Using r2SCAN+D3(BJ)-ATM in the unnamed code, we will calculate the ionisation energy of 11 films that contain oxygen one by one until we find one at 7.382 eV, allowing a deviation of 0.100 eV. Since the band gap of each candidate was calculated earlier, we can list it right away:

| candidate | crystal structure | film | band gap (eV) |
|---|---|---|---|
| Mg4Zn3O7(100) | C2/m | 9.5 Å | 2.16 |
| Mg3Zn2O5(110) | I4/mmm | 4.2 Å | 2.73 |
| YNbO4(010) | C2/c | 5.5 Å | 4.58 |
| K2O(110) | antifluorite | 6.7 Å | 1.32 |
| TaAlO4(001) | C2/m | 6.1 Å | 4.88 |
| NbVO5(010) | Cm | 5.5 Å | 2.14 |
| MgSnO3(11-20) | R-3 | 5.3 Å | 2.64 |
| Ga2O3(010) | Pbcn | 7.5 Å | 1.56 |
| Ta2O5(010) | Cmmm | 19.5 Å | 1.42 |
| SrCaTi2O6(100) | – | 8 Å, O at the surface | 2.86 |
| Na2LiRh3O6(010) | C2/m | 14.1 Å | 0.18 |

Since earlier results for films that contain oxygen show that a larger band gap mostly comes with a higher ionisation energy, the band gap gives us a hint about where to look.

To start, we calculate Na2LiRh3O6(010) and obtain 3.618 eV.

That falls short, so the next candidate is SrCaTi2O6(100), with a larger band gap of 2.86 eV. Its result is 6.348 eV.

Because the result is too low, we choose YNbO4(010), whose band gap of 4.58 eV is larger. Its result is 7.408 eV.

This is the crystal we were looking for, so the search is finished.